Calculations with r2SCAN in the unnamed code are used to find out at which thickness of a film with (11-20) faces the mean nearest-neighbour distance of NiAs (NiAs type) equals 2.3343 Å, to within 0.0010 Å. Calculations are possible at 3.6, 5.5, 7.3 and 9.1 Å. Settings in between these values are not covered.

A first run is made at 3.6 Å. It gives 2.3056 Å. Because the first run was made at an extreme setting and came out too low, every remaining choice lies on one side of it. The workflow therefore moves to 7.3 Å, and this run returns 2.3258 Å. The last step helped without going far enough, so the search goes on to 9.1 Å. There the result is 2.3339 Å. This result is within the tolerance, so the search ends here.